### Li3P (P6_3/mmc): finding the biaxial strain in the (11-20) plane that gives the wanted volume per atom

This search looks for the biaxial strain in the (11-20) plane giving Li3P (P6_3/mmc) a volume per atom of 14.96 Å³, with a tolerance of 0.02 Å³. Each run is a PBE calculation in VASP 6.6.1. For reference, the available settings are 0, +0.5, +1 and +1.5 %, and no others.

We begin at 0 %, which gives 14.70 Å³. Because stretching a crystal usually gives it more volume, and the current value is too low, +0.5 % is the setting to try next. It gives 14.82 Å³. On a straight line through the last two results, the target would lie at about +1.08 %. The nearest setting to hand is +1 %. It gives 14.95 Å³. This meets the target of 14.96 Å³ to within the tolerance, and the search ends.